A basal-plane lattice thermal conductivity at 300 K of 44 W/(m K), within 1 W/(m K), was sought among 8 crystals that contain arsenic by calculating one candidate at a time with PBEsol in VASP 6.6.1.

Values of the transverse speed of sound, obtained in earlier calculations, are available for all candidates and are listed below.

| candidate | transverse speed of sound (km/s) |
|---|---|
| Al3B2As3P2 (R3m) | 3.9 |
| Ga2InAsP2 (I-4m2) | 2.9 |
| Al2GaSb2As (I-4m2) | 2.7 |
| AlAsO4 (I-4) | 2.5 |
| Al3AsP2 (P3m1) | 3.9 |
| GaAl3As4 (R3m) | 3.1 |
| Ga4AsP3 (P-4m2) | 3.4 |
| Ga2InBi2As (I-4m2) | 1.7 |

The selection was guided by earlier results for crystals that contain arsenic, in which a higher transverse speed of sound is mostly accompanied by a higher basal-plane lattice thermal conductivity at 300 K.

1. The search was begun with Al3AsP2, for which 53 W/(m K) was obtained.
2. As the value exceeded the target, Ga4AsP3, whose transverse speed of sound is lower at 3.4 km/s, was calculated next and gave 44 W/(m K).

This crystal was therefore identified as the one sought, after two runs.